## Crystals of three elements: picking a crystal by its volume per atom

We search 12 crystals of three elements for a volume per atom of 12.164 Å³ within 0.600 Å³, computing one candidate at a time with PBEsol in VASP. For each candidate you already know the mean atomic mass, as listed here.

| candidate | structure | mean atomic mass (u) |
|---|---|---|
| Al3GaTe4 | I422 | 83 |
| KAuF4 | I4/mcm | 52 |
| Si4GeC3 | P-4m2 | 28 |
| Cd2PbTe3 | P3m1 | 136 |
| Hf3TiN4 | P-6m2 | 80 |
| InAgAu | R3m | 140 |
| ZnSnO2 | I4_1/amd | 54 |
| AlNiCu | Imm2 | 50 |
| GdRh3B | Pm-3m | 95 |
| YIn5N6 | P2/m | 62 |
| Hf3NbB8 | P6/mmm | 60 |
| Lu2InN3 | I4/mmm | 84 |

For crystals of three elements, previous calculations show that mean atomic mass and volume per atom mostly rise together. A higher mean atomic mass thus points to a larger volume per atom, and we choose accordingly. The search begins with KAuF4. The calculation yields a volume per atom of 17.176 Å³. Since the value exceeds the target, Si4GeC3 comes next, with a lower mean atomic mass of 28 u. It gives 12.348 Å³. The value is close enough to 12.164 Å³, so this crystal is the answer.